Biaxial strain in the (100) plane required for a target volume per atom in SnSe (Pnma)

The aim is to find the biaxial strain in the (100) plane at which the volume per atom of SnSe (Pnma) reaches 26.4 Å³, within 0.1 Å³. This is determined from rev-vdW-DF2 calculations in VASP. Only the following settings can be computed: -2.4, -1.6, -0.8 and 0 %.

At -0.8 %, the first calculation gives 27.0 Å³. The value so far is too high. Since stretching a crystal usually gives it more volume, the next setting is -2.4 %, which gives 26.4 Å³. The run at -2.4 % gives 26.4 Å³, which meets the target of 26.4 Å³ after two runs.